The task is to find, among 13 crystals that contain oxygen, a crystal with an effective hole mass of 1.65 mₑ, give or take 0.09 mₑ. Calculations with PBEsol, carried out in VASP 6.6.1, are made for one candidate after another. The table below lists, for each candidate, the band gap obtained in earlier calculations.

| candidate | structure | band gap (eV) |
|---|---|---|
| ZrPbBi2O6 | R32 | 1.018 |
| Hf4Cd3SnO12 | Im-3 | 3.217 |
| Zn2GeO3 | Cm | 1.305 |
| LiTaO2 | P6_3/mmc | 1.897 |
| HfSi2GeO8 | C2/m | 3.243 |
| LuTaO4 | Cmc2_1 | 3.466 |
| VGa3O7 | R3m | 3.304 |
| KAuO2 | P2_1/c | 0.852 |
| Lu2YAlO6 | R-3 | 3.941 |
| TlCu7O4 | C2/m | 0.522 |
| La2AlBiO6 | I4/m | 1.722 |
| La2YAl3O9 | Cmmm | 3.185 |
| Ca2H3NO6 | P-62m | 2.726 |

Earlier results for crystals that contain oxygen show that those with a larger band gap mostly have a larger effective hole mass as well. This trend guides the choice of which candidate to try next.

Taking Ca2H3NO6 first, we obtain 3.22 mₑ. Since the value lies above the target, we turn to a crystal with a smaller band gap, namely TlCu7O4 with 0.522 eV, and obtain 0.38 mₑ. From the last two points, a straight line reaches the target at a band gap of about 1.508 eV. We therefore calculate Zn2GeO3, whose band gap of 1.305 eV is closest, and obtain 1.62 mₑ. This crystal is therefore the one the search was looking for.